**Tuning the lattice parameter c of Al2PN (R3m) by share of P replaced by Ge**

The lattice parameter c of Al2PN (R3m) should come to 17.47 Å, within 0.03 Å. The share of P replaced by Ge that achieves this is sought with PBE in VASP 6.6.1. The available settings are 0, 7.69, 14.29 and 25 %, and nothing in between can be run.

A first calculation at 14.29 % returns 17.83 Å.
Above target. A second run at 25 % is needed to see the direction, and it gives 18.05 Å.
The step made things worse. So the next run goes the opposite way, to 7.69 %, and returns 17.71 Å.
The change helped but did not suffice. At 0 %, further along, the value is 17.47 Å.
This lies within the tolerance. Done in four runs.